We look for a formation energy of −1.4502 eV/atom, within 0.0700 eV/atom, among 9 crystals that contain zirconium. Each candidate is calculated in turn with MACE-MPA-0 in MACE. From previous calculations, the mean nearest-neighbour distances of the candidates are:

| candidate | structure | mean nearest-neighbour distance (Å) |
|---|---|---|
| MgZr2O5 | Cmcm | 2.05 |
| Zr2NbN3 | C2/m | 2.26 |
| ZrNb2MoN4 | Cm | 2.22 |
| BaSrZrTiO6 | I-4 | 2.16 |
| Ca2ZrSnO6 | Fm-3m | 2.22 |
| Ba3ZrPb2O9 | P-3m1 | 2.32 |
| KZr2BiO6 | P4/mmm | 2.25 |
| ZrHf2TiO8 | P2 | 2.02 |
| BaZr2PbO6 | Amm2 | 2.19 |

The choice is guided by a trend seen earlier for crystals that contain zirconium. Those with a larger mean nearest-neighbour distance mostly show a higher formation energy.

1. For BaZr2PbO6, the first candidate, the result is −2.9806 eV/atom.
2. The value falls short, so the next choice is Zr2NbN3, with a larger mean nearest-neighbour distance of 2.26 Å. It comes out at −1.4804 eV/atom.

So this crystal meets the target −1.4502 eV/atom, and no further candidates need to be checked.